For Pt3Sn (Cu3Au type), which pressure brings the mean nearest-neighbour distance to 2.809 Å, within 0.002 Å? Each trial is a PBEsol calculation in VASP 6.6.1. The available settings are 0, 3, 6, 9 and 12 GPa. There are no runs at any other setting.

The first run is at 0 GPa and gives 2.833 Å. The value so far is too high. Since pressure usually brings the atoms closer together, the next setting to try is 3 GPa, on the side that this points to. It gives 2.821 Å.

On a straight line through the last two results, the target sits at about 6.0 GPa. At 6 GPa, the nearest setting, we get 2.810 Å. That is close enough to 2.809 Å, within the tolerance, so the search ends after three runs.